## Adjusting the biaxial strain in the (001) plane to set the density of TiGe2O6 (C2)

The search concerned TiGe2O6 (C2): at which biaxial strain in the (001) plane would its density be 3.432 g/cm³, within 0.009 g/cm³? It was carried out with PBEsol in VASP. Only the settings 0, +0.75, +1.5 and +2.25 % were open to calculation.

A first run was made at 0 %. It gave 3.501 g/cm³. The value obtained so far was too high. Since stretching a crystal usually lowers its density, the next run used +0.75 %, which gave 3.457 g/cm³. By a linear estimate through the last two points, the target lay at about +1.18 %. At +1.5 %, the nearest setting that could be used, the result was 3.414 g/cm³. No setting met the tolerance. The target of 3.432 g/cm³ fell between the results for the adjacent settings +0.75 % and +1.5 %, of which +1.5 % came closer with 3.414 g/cm³. Linear interpolation placed the target at about +1.19 %.

For reference, every run of this search is collected below in chronological order.

```
strain (%)  density (g/cm³)
0                     3.501
0.75                  3.457
1.5                   3.414
```